A search over the biaxial strain in the (0001) plane for a desired band gap in Si3Ge3N8 (R-3m)

Calculations with PBE in GPAW 26.7.0 are used to find the biaxial strain in the (0001) plane at which the band gap of Si3Ge3N8 (R-3m) matches 2.390 eV, with a tolerance of 0.006 eV. Runs were possible at 0, +0.5, +1 and +1.5 % only, and the discussion below is confined to these settings.

Beginning at +1 %, the first run returns 2.496 eV. The result is too high. Since one run alone does not indicate the direction in which to proceed, a further calculation follows at +1.5 %, which yields 2.386 eV. With this result, the target of 2.390 eV is met within the tolerance, and the search concludes after two runs.